The aim is to find which of 9 crystals that contain mercury has a formation energy of -0.6267 eV/atom, within 0.0300 eV/atom. The formation energy is calculated with PBEsol in VASP, one candidate at a time. The table lists each candidate together with its mean atomic mass, which is already known.

| candidate | structure | mean atomic mass (u) |
|---|---|---|
| Zn3CdHg2S6 | Cm | 75.17 |
| InHgO2 | P6_3/mmc | 86.85 |
| Mg2CdHg3O6 | C2/m | 71.57 |
| Li2HgSnSe3S | Cm | 75.27 |
| Hg3SeS2 | Imm2 | 124.14 |
| Cu2HgPbSeS3 | Cc | 88.75 |
| Be3HgS4 | P-43m | 44.48 |
| Zn2CdHgTe4 | P-42m | 119.27 |
| Zn7HgTe2S6 | P3m1 | 69.11 |

Among crystals that contain mercury, a higher mean atomic mass has mostly gone with a higher formation energy in earlier results, and the search makes use of this. The search begins with Zn3CdHg2S6, and the calculation gives -0.5432 eV/atom. Since the result is above the target, a crystal with a lower mean atomic mass is chosen next. This is Zn7HgTe2S6, whose mean atomic mass is 69.11 u, and its result is -0.5688 eV/atom. The value exceeds the target. The next choice is Be3HgS4, which has a lower mean atomic mass of 44.48 u, and the calculation gives -0.7691 eV/atom. The search ended without a match. Judging from the results so far and the rule that guided the search, the sought crystal should have a mean atomic mass between 44.48 u and 69.11 u, but none of the untried candidates falls in that range. The closest result, -0.5688 eV/atom, belonged to Zn7HgTe2S6.